Selection of a candidate from crystals of space group P-4m2 on the basis of maximum zone-centre phonon frequency without LO shift

The aim of this search is to identify, among 11 crystals of space group P-4m2, one whose maximum zone-centre phonon frequency without LO shift equals 528.80 cm⁻¹ to within 20.00 cm⁻¹. Each candidate was calculated individually with UPET 0.3.1 at the PET-OMat-S level. Known values of mean atomic mass for the candidates are collected in the table below.

```json
[
  {"candidate": "TiNb2Co8Mo", "mean atomic mass (u)": 66.76},
  {"candidate": "Nb4Pt3P8", "mean atomic mass (u)": 80.31},
  {"candidate": "FeCo4Ni3", "mean atomic mass (u)": 58.46},
  {"candidate": "Co2Ni3Cu3", "mean atomic mass (u)": 60.57},
  {"candidate": "Ti3NbCo8", "mean atomic mass (u)": 59.00},
  {"candidate": "NbFeN2", "mean atomic mass (u)": 44.19},
  {"candidate": "Hf2TiVO8", "mean atomic mass (u)": 48.65},
  {"candidate": "MnFeNi3Pt3", "mean atomic mass (u)": 109.01},
  {"candidate": "NaVCuN2", "mean atomic mass (u)": 33.10},
  {"candidate": "VFeNi3Pt3", "mean atomic mass (u)": 108.51},
  {"candidate": "ScAlGa2N4", "mean atomic mass (u)": 33.43}
]
```

Among crystals of space group P-4m2, a higher mean atomic mass has in earlier results mostly gone with a lower maximum zone-centre phonon frequency without LO shift. The selection of candidates was guided accordingly.

Starting with Co2Ni3Cu3, the calculated maximum zone-centre phonon frequency without LO shift is 278.34 cm⁻¹. As the result falls short of the target, we turned to NaVCuN2, whose mean atomic mass is lower (33.10 u). The calculated value is 519.86 cm⁻¹. Its value matches the target of 528.80 cm⁻¹ within the tolerance, so this is the crystal being looked for.